The goal is a uniaxial stress of -1.2 GPa for MgSn2Pb3Se6 (P3m1), within 0.1 GPa. We vary the strain along [11-20] under uniaxial stress and calculate with r2SCAN in VASP. Calculations are available only at -2, -1, +1 and +2 %.

We start at +1 %. This gives 0.6 GPa. The value so far is too high. Since more stretching needs more tensile stress, the next run uses -1 %. It gives -0.6 GPa.

A linear estimate from the last two runs gives about -2.0 %. We run at -2 %, the closest setting, and obtain -1.2 GPa. It matches the target of -1.2 GPa within the tolerance. No further runs are needed.